Finding the biaxial strain in the (0001) plane that gives HfSnSe3S (P3m1) its wanted minimum direct gap

The aim is to find the biaxial strain in the (0001) plane at which HfSnSe3S (P3m1) attains a minimum direct gap of 1.05 eV, to within 0.01 eV. Calculations with PBE in PySCF provide the answer. The structures we use had previously been relaxed with a different method, PBE+D3(BJ). Only the settings -1.5, 0, +1.5 and +3 % enter the calculations, so the answer must come from among them.

At 0 %, the first calculation yields 0.97 eV.

This is too low, and a single run does not show which way to go, so a second run follows at +3 %. It gives 1.11 eV.

The linear estimate from the last two runs points to about +1.7 %. We run the nearest available setting, +1.5 %, and obtain 1.05 eV.

This meets the target of 1.05 eV within the tolerance, so no further runs are needed.